**Finding a match for a given band gap in crystals of three elements**

Search among 15 crystals of three elements for a band gap of 1.54 eV, tolerance 0.20 eV. Method: HSE06@PBE in GPAW 26.7.0, one candidate per run. The crystal structures were relaxed beforehand with PBE.

Candidates and their known mean atomic mass:

\begin{tabular}{lrr}
\hline
candidate & structure & mean atomic mass (u) \\
\hline
YNbO4 & Pmc2\_1 & 40.97 \\
ZnCd3S4 & Amm2 & 66.36 \\
InBN2 & P-4m2 & 38.41 \\
Ge3Sn3N8 & P-6 & 49.01 \\
GaHO2 & Pmn2\_1 & 25.68 \\
WMoO6 & P2\_1/m & 46.97 \\
Al5BN6 & P3m1 & 19.15 \\
LuY3O6 & Cm & 53.77 \\
Mg3ZnO4 & Pmmm & 25.29 \\
Li5PCl2 & P2/m & 17.07 \\
Pb2TeSe & P4/mmm & 155.24 \\
YAl2N3 & P3m1 & 30.82 \\
InBN2 & R-3m & 38.41 \\
Si2GeS6 & C222 & 35.68 \\
MgCd2Te3 & P3m1 & 105.32 \\
\hline
\end{tabular}

In earlier results for crystals of three elements, mean atomic mass and band gap mostly move in opposite directions. A higher mean atomic mass points to a smaller band gap. The next candidate is picked on that basis.

1. Run 1 is Li5PCl2. The band gap comes out at 2.39 eV.
2. Too high. We choose Si2GeS6, with a higher mean atomic mass of 35.68 u. It gives 2.27 eV.
3. By a straight line through the last two results, the target lies near 148.89 u in mean atomic mass. Pb2TeSe is closest at 155.24 u. It gives 0.55 eV.
4. The value falls short. A crystal with a lower mean atomic mass should help. ZnCd3S4, at 66.36 u, gives 2.02 eV.
5. A straight line through the last two results puts the target at a mean atomic mass of about 95.38 u. Of those left, MgCd2Te3 comes nearest (105.32 u). It gives 1.68 eV.

That matches the target of 1.54 eV. This is the crystal sought.